## On the strain along [100] under uniaxial stress required for a prescribed band gap of RuP2 (Pnnm)

The target is a band gap of 0.439 eV for RuP2 (Pnnm), within 0.008 eV. The corresponding strain along [100] under uniaxial stress is located by a sequence of TPSS calculations in Quantum ESPRESSO. The calculations were performed on structures relaxed beforehand with r2SCAN. Runs can be performed at 0, +1, +2 and +3 % and at no other settings.

A first calculation at +3 % gives 0.326 eV. The search began at an extreme of the available settings. The value obtained there was too low, which leaves only settings on one side. Of these, +1 % is taken next and gives 0.441 eV. The target, 0.439 eV, is thus reached within the tolerance after two runs.